Which of these 11 crystals of three elements reaches a longitudinal speed of sound of 4.65 km/s? A miss of up to 0.20 km/s is allowed. We compute the longitudinal speed of sound of one candidate after another, using PET-MAD-S 1.6 in UPET.

The table shows the volume per atom for every candidate, taken from earlier calculations.

| candidate | structure | volume per atom (Å³) |
|---|---|---|
| SrSnSe2 | Fd-3m | 29.4 |
| Hf4NbN5 | I4/mmm | 11.5 |
| NaZn3Al | P6/mmm | 17.3 |
| Al2GaSb3 | P3m1 | 29.3 |
| Ga4BiSb3 | Pmm2 | 29.7 |
| AlB2N3 | I-4m2 | 7.3 |
| InAgS2 | I-42d | 24.6 |
| Zr4TiC5 | C2/m | 12.6 |
| LiAgH3 | R3c | 9.3 |
| Mg10AlIn3 | Cm | 22.4 |
| Al3Ga4N7 | R3m | 11.0 |

For crystals of three elements, earlier results link volume per atom and longitudinal speed of sound. Where the volume per atom is larger, the longitudinal speed of sound is mostly lower. That steers the search.

First up is AlB2N3, with a result of 13.23 km/s.

That is too high. So we pick a crystal with a larger volume per atom: Ga4BiSb3, whose volume per atom is 29.7 Å³. It gives 3.71 km/s.

Drawing a straight line through the last two results suggests a volume per atom of about 27.5 Å³. Next is Al2GaSb3, which comes nearest with 29.3 Å³. It returns 4.31 km/s.

The result is below the target. We move to InAgS2, with a smaller volume per atom of 24.6 Å³. Its result is 3.76 km/s.

The result for InAgS2 moved away from the target, against the rule of thumb. So the volume per atom is not all that counts. We carry on. A smaller volume per atom should bring the value up. So we try Mg10AlIn3, at 22.4 Å³. The result is 4.77 km/s.

The search ends here. This crystal is the one.